Exercise: adjusting the pressure to set the change in volume per atom of ZrTiSi2 (Pmmm)

The task is to find the pressure at which ZrTiSi2 (Pmmm) has a change in volume per atom of −2.8 %, within 0.2 %. The calculations are carried out with PBEsol in GPAW. Calculations are possible at 2, 4, 6 and 8 GPa, but not at any setting in between.

At 8 GPa, the first calculation gives −5.3 %. At the extreme setting the value is too low. With no setting further out to try, the search has to continue on the opposite side, and 4 GPa is the next candidate. Its result is −2.8 %. That is within the tolerance, so the search finishes after two runs.